The aim of this part is to find the biaxial strain in the (10-10) plane at which the Fermi velocity of BaSi2 (CdI2 type) reaches 5.70 ×10⁵ m/s, to within 0.01 ×10⁵ m/s, using r2SCAN calculations in the unnamed plane-wave code. Only the settings -1.5, -0.75, 0, +0.75 and +1.5 % were available for the runs.

The search begins at +1.5 %, where the result is 5.58 ×10⁵ m/s.

A value below the target was obtained in the first run, which used a setting at one end of the range. The search is therefore continued on the one remaining side, with +0.75 %. The result is 5.62 ×10⁵ m/s.

Drawing a straight line through the last two results, the target would be reached at about −0.75 %. The closest setting available is −0.75 %, and it gives 5.70 ×10⁵ m/s.

That is within the tolerance, so this run concluded the search.